Of 8 crystals of four elements, one is sought whose minimum direct gap is 3.09 eV, within 0.10 eV. Runs use PBE0+D3(BJ)-ATM in the unnamed code, one candidate after another. The structures used here were relaxed in advance at the PBEsol level. The table lists the mean atomic mass of each candidate, which is already known.

| candidate | structure | mean atomic mass (u) |
|---|---|---|
| Y2ScInN4 | Cm | 49.20 |
| KMgScN2 | P-4m2 | 27.27 |
| V2AlGaSe8 | C2 | 69.20 |
| Mg3HgTe3S | Pmm2 | 86.05 |
| CaCdGeP2 | P6_3mc | 57.41 |
| ScAlGa2O6 | P1 | 30.74 |
| Sr3Zr2TiO9 | Cmmm | 42.48 |
| ZrHfTi2S8 | Pm | 51.83 |

Among crystals of four elements, a higher mean atomic mass has mostly gone with a smaller minimum direct gap in earlier results. The search uses this as a guide, within crystals of four elements. The search starts with KMgScN2, whose minimum direct gap comes out at 4.19 eV. That is too high, so next comes a crystal with a higher mean atomic mass: ScAlGa2O6, at 30.74 u. It gives 5.82 eV. For ScAlGa2O6, the result moved away from the target rather than towards it. Mean atomic mass is therefore not the whole story. The search continues. Since the value is too high, CaCdGeP2 is chosen for its higher mean atomic mass of 57.41 u. Its result is 1.19 eV. Linear estimate from the last two results: a mean atomic mass of about 46.47 u. The closest remaining candidate is Y2ScInN4, at 49.20 u. It gives 3.03 eV. The crystal matches the target of 3.09 eV, so no further crystals need checking.